### Reaching a target volume per atom in Co2Ni2SiGe (P3m1) by adjusting the pressure

For Co2Ni2SiGe (P3m1), the aim is a volume per atom of 11.13 Å³, within 0.03 Å³. The pressure is varied, and each setting is calculated with SevenNet-0 in SevenNet 0.13.0. Runs can be carried out at 0, 2.5, 5 and 7.5 GPa, and at no other setting.

The initial run is made at 7.5 GPa and gives 10.80 Å³. So far the value is too low. The relevant fact is that pressure lowers the volume per atom. Accordingly, 2.5 GPa is tried next. Its result is 11.05 Å³. Drawing a straight line through the two latest points places the target near 0.9 GPa. The run is made at 0 GPa, the nearest available setting, and gives 11.19 Å³. The neighbouring settings 0 GPa and 2.5 GPa bracket the target of 11.13 Å³. Neither result lies within the tolerance. The closer of the two is 0 GPa, with 11.19 Å³. A straight line between the two results reaches the target at about 1.1 GPa.